The question was which of 12 films that contain oxygen comes to an ionisation energy of 7.42 eV, within 0.20 eV. I calculated the ionisation energy one candidate at a time with PBE in GPAW 26.7.0.

For each candidate, the band gap is known from earlier calculations. Here they are:

| candidate | crystal structure | film | band gap (eV) |
|---|---|---|---|
| CO2(100) | P4_12_12 | 4.1 Å | 4.791 |
| Cs2O(11-20) | R-3m | 4.3 Å | 0.754 |
| ZnSiO3(100) | C2/m | 11.8 Å | 1.343 |
| SrTiO3(100) | I4/mcm | 11.1 Å | 2.521 |
| ZnO(110) | – | 10 Å, Zn at the surface | 1.141 |
| ZrO2(010) | P2_1/c | 7.9 Å | 2.038 |
| ZrHf3O8(010) | Cmmm | 10.4 Å | 2.755 |
| Al2O3(10-11) | R-3c | 7.9 Å | 3.636 |
| CaSnO3(001) | Pnma | 8.4 Å | 1.340 |
| ZrTiO4(001) | P2/c | 7.7 Å | 2.465 |
| KLaTi2O6(100) | I-42m | 11.1 Å | 2.410 |
| MgV2O6(010) | C2/m | 6.9 Å | 2.825 |

Earlier results for films that contain oxygen show that those with a larger band gap mostly have a higher ionisation energy, and I used this to guide the choice.

My first choice was ZnSiO3(100), and its ionisation energy turned out to be 6.32 eV.

To bring the value up, the next candidate needed a larger band gap, so I took ZrO2(010) (2.038 eV), which gave 3.69 eV.

ZrO2(010) did not behave as the rule of thumb suggested and moved the result away from the target. Evidently the band gap is not the whole story, and I kept going. To bring the value up, the next candidate needed a larger band gap, so I took CO2(100) (4.791 eV), which gave 8.06 eV.

This was too high, which called for a smaller band gap. I chose Al2O3(10-11) at 3.636 eV, and the result was 7.32 eV.

That makes this crystal the one being looked for, and the search stops here.